We ask what uniaxial strain along z brings the shortest interatomic distance of BeS (zinc blende) to 2.121 Å, allowing a deviation of 0.001 Å. The answer is sought through calculations with r2SCAN in the unnamed plane-wave code. At our disposal are runs at the settings 0, +0.5, +1, +1.5, +2, +2.5 and +3 % and at no others, and it is within this set that the answer has to be found.

The first run, at 0 %, gives 2.108 Å. It is known that stretching a crystal usually moves its atoms apart. With the current value too low, this fixes the side on which the search must continue, and the run with +1 % returned 2.115 Å. A linear estimate from the last two results places the target at about +1.86 %, so the next run is made at +2 %, the closest setting available, and gives 2.122 Å. The value is within the tolerance, so the search stops at this point.